The question is at what strain along [010] under uniaxial stress the volume per atom of Ni3Pt (Pmmm) reaches 11.99 Å³, to within 0.01 Å³. It is answered by calculations with MEAM in LAMMPS. Only 0, +0.8, +1.6 and +2.4 % are on offer as run settings.

Starting at +2.4 %, the result is 12.05 Å³. +1.6 % was chosen next because stretching a crystal usually gives it more volume and the last value was too high. It comes out at 12.02 Å³. The last two runs, joined by a straight line, point to roughly +0.80 %. Running at +0.8 %, the nearest available, gives 11.99 Å³. That is near enough to 11.99 Å³. Search finished after three runs.